At what biaxial strain in the (100) plane does the band gap of Y2TaAsO8 (Cm) reach 2.519 eV, to within 0.020 eV? We answer this with calculations using PBEsol in SIESTA 5.4.2. The crystal structures used here had been relaxed beforehand with PBE. The choice is restricted to -3, -2, -1 and 0 %, since these are the only settings at which a run can be made.

The search opens with a run at -2 %, which gives 2.572 eV. Too high, then. One point says nothing about direction, so we add a run at 0 % and obtain 2.353 eV. Since -2 % and 0 % bracket the target, the next run is at -1 %, between the two. The result is 2.458 eV. Linear interpolation between -2 % and -1 % suggests the target of 2.519 eV would be reached at about -1.5 %, but that is not one of the available settings. Neither -2 % nor -1 % lands within the tolerance. The closer one is -2 %, which gives 2.572 eV.